For Ba2TiPbO6 (P4/mmm), the mean nearest-neighbour distance should reach 2.1416 Å, within 0.0030 Å. The task is to find the pressure at which this happens. Each run is a PBE calculation in the unnamed code. The set of possible settings is 0, 5, 10 and 15 GPa, and no others can be run.

The first run, at 0 GPa, gives 2.1995 Å. So far the result is too high. Since pressure usually brings the atoms closer together, the next setting should be 10 GPa. The run with 10 GPa gives 2.1582 Å. A straight line through the last two runs reaches the target at about 14.0 GPa. The nearest available setting is 15 GPa. It gives 2.1410 Å. This value is close enough to 2.1416 Å. No further runs are needed.